## Screening of crystals that contain nitrogen by minimum direct gap

This entry records a search among 17 crystals that contain nitrogen for one with a minimum direct gap of 1.91 eV, to within 0.10 eV. Candidates are calculated one after another using WC in GPAW 26.7.0. Structural relaxation was carried out separately, with r2SCAN, before the present calculations. For all candidates, the mean atomic mass is available in advance. The values are as follows.

<table>
<tr><th>candidate</th><th>structure</th><th>mean atomic mass (u)</th></tr>
<tr><td>ZnGeN2</td><td>Pna2_1</td><td>42</td></tr>
<tr><td>Ga5InN6</td><td>Cm</td><td>46</td></tr>
<tr><td>Sr2ZnN2</td><td>I4/mmm</td><td>54</td></tr>
<tr><td>KTeCN</td><td>Pbcm</td><td>48</td></tr>
<tr><td>KCSN</td><td>Pbcm</td><td>24</td></tr>
<tr><td>AlGa3InN5</td><td>Cm</td><td>42</td></tr>
<tr><td>Ga5InN6</td><td>P3m1</td><td>46</td></tr>
<tr><td>GaH3NF3</td><td>Aem2</td><td>18</td></tr>
<tr><td>Si5GeN8</td><td>Pm</td><td>23</td></tr>
<tr><td>Si2GeN4</td><td>P2_1/m</td><td>26</td></tr>
<tr><td>Sc3Al2InN6</td><td>C2</td><td>32</td></tr>
<tr><td>InB2PN2</td><td>P3m1</td><td>33</td></tr>
<tr><td>Sc5AlN6</td><td>R32</td><td>28</td></tr>
<tr><td>CuCSN</td><td>P6_3mc</td><td>30</td></tr>
<tr><td>SiGeN2O</td><td>P2_1</td><td>29</td></tr>
<tr><td>YGa5N6</td><td>P-3m1</td><td>43</td></tr>
<tr><td>YAl3InN5</td><td>Imm2</td><td>35</td></tr>
</table>

The choice is guided by a trend seen in earlier results for crystals that contain nitrogen: where the mean atomic mass is higher, the minimum direct gap is mostly smaller.

1. The search began with Si5GeN8. Its minimum direct gap came out as 4.16 eV.
2. As the value is too high, the search moved to a higher mean atomic mass, choosing ZnGeN2 (42 u). The calculation gave 1.85 eV.

The result matches the target of 1.91 eV, so this is the crystal that was looked for. The search took two runs.